The aim is to find the pressure at which InAlN2 (P-4m2) attains a volume per atom of 12.77 Å³ (tolerance 0.02 Å³). Calculations with PBEsol+D3 in SIESTA are used to answer this. The admissible settings are limited to 0, 1.5, 3 and 6 GPa.

The search begins at 1.5 GPa, which gives 12.65 Å³. At this stage the result is too low. It is known that pressure lowers the volume per atom. The search therefore moves to 0 GPa, where the value is 12.77 Å³. With 12.77 Å³ at 0 GPa, the requirement is satisfied. In all, two runs were made.